### Which of the crystals of three elements has the volume per atom we are after?

The search is for one of 8 crystals of three elements with a volume per atom of 23.16 Å³, give or take 0.50 Å³. Each candidate is calculated in turn with PET-MAD-S 1.6 in UPET.

Here is the known mean atomic mass for each candidate:

```
candidate,structure,mean atomic mass (u)
BeSiN2,P3m1,16
GaIn3N4,P3m1,59
In4AsP3,Pmm2,78
Rb2PtSi2,P-3m1,84
Mg4AlIn3,R-3m,59
AlGa4As5,Imm2,68
LuAuSn,half-Heusler,164
Si5Ge6Pb,Cm,65
```

Previous results give us a rule of thumb for crystals of three elements. When their mean atomic mass is higher, their volume per atom is mostly larger too, and this guides the choice.

We start with Mg4AlIn3, which comes out at 21.76 Å³. That falls short of the target, which points to a higher mean atomic mass. The choice is Si5Ge6Pb, with a mean atomic mass of 65 u, and it comes out at 22.87 Å³. With this result, the search is over: this is the crystal we wanted, found after two runs.